Calculations with vdW-DF in SIESTA are used to answer one question: at which thickness of a film with (111) faces does Rb2PdCl6 (Fm-3m) reach a minimum direct gap of 1.323 eV, within 0.010 eV? These results rest on structures relaxed with PBEsol, which is another method than the one used here. Only a fixed set of settings can be run: 5.7, 11.4, 17.1 and 22.7 Å.

At 5.7 Å, the starting point, the value comes out as 1.504 eV. The first setting tried was the outermost one available. The value it produced was too high. Only one direction is left open. The next run uses 11.4 Å and returns 1.324 eV. That is close enough to 1.323 eV, and we can stop here.